**Searching point defects in crystals that contain iodine for a chosen substitution energy**

Let's find which of 13 point defects in crystals that contain iodine reaches a substitution energy of −1.209 eV, within 0.100 eV. The substitution energy of each candidate comes from PBEsol in GPAW 26.7.0, one at a time. Each candidate's distance to the site's neighbours is already known from earlier calculations, and the table shows them.

\begin{tabular}{lrrr}
\hline
candidate & crystal structure & defect & mean distance to neighbours (Å) \\
\hline
CsICl2 & R-3m & Se-doped, cell of 32 atoms & 2.40 \\
AsI3 & – & Cd-doped, sheet, cell of 32 atoms & 2.94 \\
BaSrI2F2 & P2\_1/m & S-doped, cell of 24 atoms & 3.06 \\
CsI & rock salt & Se-doped, cell of 32 atoms & 3.73 \\
Rb2ICl & P4/mmm & S-doped, cell of 32 atoms & 3.50 \\
KIF4 & I4/mcm & Te-doped, cell of 24 atoms & 2.05 \\
KNaI2 & R-3m & Te-doped, cell of 28 atoms & 3.38 \\
Rb2IBr & P4/mmm & S-doped, cell of 32 atoms & 3.40 \\
NaI & I4/mmm & Hg-doped, −1.2\% biaxial strain in the (001) plane, cell of 32 atoms & 3.22 \\
Cs2SnI6 & Fm-3m & Ga-doped, cell of 36 atoms & 2.78 \\
Cs2IBr & I4/mmm & S-doped, −0.8\% biaxial strain in the (001) plane, cell of 32 atoms & 3.77 \\
Cu3AgI4 & P-43m & Cd-doped, cell of 32 atoms & 2.97 \\
KI & Immm & Se-doped, −2.25\% biaxial strain in the (110) plane, cell of 32 atoms & 3.40 \\
\hline
\end{tabular}

For point defects in crystals that contain iodine, the distance to the site's neighbours and the substitution energy have mostly risen together in earlier results: a larger distance to the site's neighbours, a higher substitution energy. That tells us where to look next.

So we try Cd-doped AsI3 first, and the substitution energy is −0.031 eV. The result is above the target, so we pick a crystal with a smaller distance to the site's neighbours, namely Se-doped CsICl2 at 2.40 Å, and get 1.480 eV. The rule of thumb doesn't hold for Se-doped CsICl2: the result got further from the target, so other things matter besides the distance to the site's neighbours. Since that's too high, we look for a smaller distance to the site's neighbours. For Te-doped KIF4 the distance to the site's neighbours is 2.05 Å, and the result is −1.170 eV. This result falls within the tolerance, which makes this crystal the one being looked for.